Band gap among crystals of space group I-4 that contain tellurium

The target is a band gap of 0.88 eV, within 0.07 eV, among 16 crystals of space group I-4 that contain tellurium. Each candidate is calculated in turn with PBEsol, using VASP. The table lists the formation energy for each candidate, known from earlier calculations.

| candidate | formation energy (eV/atom) |
|---|---|
| ZnCu2GeTe4 | -0.1429 |
| ZnIn2Te4 | -0.3197 |
| Mg4HgTe5 | -0.6786 |
| LiAl2AgTe4 | -0.4801 |
| InTlTeS4 | -0.2208 |
| Cu2SnPbTe4 | -0.0507 |
| GaInAg2Te4 | -0.2228 |
| CdCuAgSiTe4 | -0.1266 |
| Hg5Te4Se | -0.1540 |
| CdCuAgGeTe4 | -0.1236 |
| AlGaAg2Te4 | -0.2600 |
| MgGaInTe4 | -0.4359 |
| GaAuHg2Te4 | -0.1606 |
| AlTlHgTe4 | -0.2105 |
| Al2InAgTe4 | -0.1966 |
| InCu2BTe4 | -0.0020 |

In earlier results for crystals of space group I-4 that contain tellurium, crystals whose formation energy is higher mostly had a smaller band gap. The search follows this rule within the family.

InCu2BTe4 comes first. Its band gap is 0.70 eV. Since the result falls short of the target, Cu2SnPbTe4 follows, its formation energy being lower at -0.0507 eV/atom. The result is 0.00 eV. The rule of thumb fails for Cu2SnPbTe4, whose result moved away from the target. The search continues with this in mind, as formation energy is not all that matters. With the result too low, ZnIn2Te4 is chosen for its lower formation energy of -0.3197 eV/atom. It returns 0.85 eV. The search ends here, since this crystal meets the target of 0.88 eV.